### Screening crystals of space group P3m1 by elastic constant C44

We look for a crystal among 15 crystals of space group P3m1 with an elastic constant C44 of 46.48 GPa. A result within 3.00 GPa counts. Each candidate is calculated on its own with SevenNet-l3i5 in SevenNet.

The following table gives the formation energy of every candidate, taken from earlier calculations.

```
candidate   formation energy (eV/atom)
Si5Ge6Sn                        0.0472
HfVCN                          −0.9581
Si3Sn5                          0.1708
Al3NiRh                        −0.7792
AlGaBi2                         0.0546
InAuTeSe                       −0.2171
SiGeSn2                         0.1345
LiBS2                          −0.5247
Cr2WMoN4                       −0.4424
In4AsP3                        −0.2209
TiTa2Nb5C4                     −0.5543
Zn5Cd3S8                       −0.7214
HfTiCrN3                       −1.2651
In2CO                          −0.1861
FeW3B8                         −0.3143
```

The choice was guided by earlier results for crystals of space group P3m1. In that group, those with a higher formation energy mostly have a lower elastic constant C44.

The first candidate is TiTa2Nb5C4. Its elastic constant C44 comes out as 61.26 GPa.

This is too high. So we pick a crystal with a higher formation energy: Cr2WMoN4, with −0.4424 eV/atom. It gives 46.66 GPa.

The value is close enough to 46.48 GPa. This crystal is the answer.